To find a crystal among 12 crystals that contain zinc with a minimum direct gap of 5.6 eV (within 0.1 eV), I calculated candidates one at a time using PBE0@PBE in GPAW. For the structures themselves, a prior relaxation with PBE was used. The table lists the known mean atomic mass for each candidate.

| candidate | mean atomic mass (u) |
|---|---|
| Zn4HgTe5 (Imm2) | 110.01 |
| ZnSiN2 (R-3m) | 30.37 |
| Mg2ZnO3 (Immm) | 27.00 |
| MgZnCdTe3 (P3m1) | 97.48 |
| ZnAl2O4 (spinel) | 26.19 |
| ZnCdSn2O6 (R3) | 51.12 |
| MgZn2CdO4 (Amm2) | 41.43 |
| ZnAg2SnO4 (C2/m) | 57.98 |
| Zn3CdSeS3 (Cm) | 60.46 |
| ZnCd3Te2Se2 (Cmm2) | 101.97 |
| MgZnCd2Te4 (Cm) | 103.11 |
| ZnSiN2 (R3m) | 30.37 |

To pick the next candidate, it helps that earlier results for crystals that contain zinc show the minimum direct gap mostly falling as the mean atomic mass rises: a higher mean atomic mass tends to mean a smaller minimum direct gap.

1. A first run on MgZn2CdO4 yields 3.0 eV.
2. Since the result is below the target, I picked ZnAl2O4, with a lower mean atomic mass of 26.19 u, and got 6.4 eV.
3. That is too high, so a crystal with a higher mean atomic mass comes next: ZnSiN2 (R-3m), whose mean atomic mass is 30.37 u. It gives 4.8 eV.
4. That is too low, so a crystal with a lower mean atomic mass comes next: Mg2ZnO3, whose mean atomic mass is 27.00 u. It gives 5.6 eV.

With that, the search is over, since this crystal meets the target within tolerance.